Our goal is a surface energy of 0.486 J/m², within 0.060 J/m², and the candidates are 12 films with (11-20) faces. Each is calculated separately with PBEsol using VASP. From earlier calculations, we know the mean nearest-neighbour distance of each candidate. The values are collected in the table below.

```json
[
  {"candidate": "ZrTe(11-20)", "crystal structure": "NiAs type", "film": "7.4 Å", "mean nearest-neighbour distance (Å)": 2.8061},
  {"candidate": "Y2AlInN4(11-20)", "crystal structure": "P3m1", "film": "7.2 Å", "mean nearest-neighbour distance (Å)": 2.0265},
  {"candidate": "GaN(11-20)", "crystal structure": "R-3m", "film": "6.3 Å", "mean nearest-neighbour distance (Å)": 1.6677},
  {"candidate": "SiC2(11-20)", "crystal structure": "P-3m1", "film": "7.3 Å", "mean nearest-neighbour distance (Å)": 1.5952},
  {"candidate": "Mg3HgTe2S2(11-20)", "crystal structure": "P3m1", "film": "10.8 Å", "mean nearest-neighbour distance (Å)": 2.5156},
  {"candidate": "Bi4Te3(11-20)", "crystal structure": "R-3m", "film": "11.2 Å", "mean nearest-neighbour distance (Å)": 3.0075},
  {"candidate": "ScGaN2(11-20)", "crystal structure": "P3m1", "film": "5.0 Å", "mean nearest-neighbour distance (Å)": 1.9292},
  {"candidate": "CoRuSi2Sb2(11-20)", "crystal structure": "R3m", "film": "8.3 Å", "mean nearest-neighbour distance (Å)": 2.3694},
  {"candidate": "AgSbTe2(11-20)", "crystal structure": "R-3m", "film": "8.6 Å", "mean nearest-neighbour distance (Å)": 2.8222},
  {"candidate": "ZnHgTeSe(11-20)", "crystal structure": "P3m1", "film": "4.3 Å", "mean nearest-neighbour distance (Å)": 2.4699},
  {"candidate": "CrSb(11-20)", "crystal structure": "NiAs type", "film": "5.9 Å", "mean nearest-neighbour distance (Å)": 2.6597},
  {"candidate": "KInS2(11-20)", "crystal structure": "R-3m", "film": "3.9 Å", "mean nearest-neighbour distance (Å)": 2.6584}
]
```

Earlier results for films with (11-20) faces show that those with a larger mean nearest-neighbour distance mostly have a lower surface energy. This trend guides the choice of which candidate to try next.

The search begins with ScGaN2(11-20), which yields 1.564 J/m². That result is too high, so a crystal with a larger mean nearest-neighbour distance comes next: ZrTe(11-20), whose mean nearest-neighbour distance is 2.8061 Å. It gives 1.036 J/m². Being above the target, the result points toward a larger mean nearest-neighbour distance, so we calculate Bi4Te3(11-20) (3.0075 Å) and find 0.505 J/m². Because this result meets the target of 0.486 J/m² within the tolerance, this crystal is the one the search was after.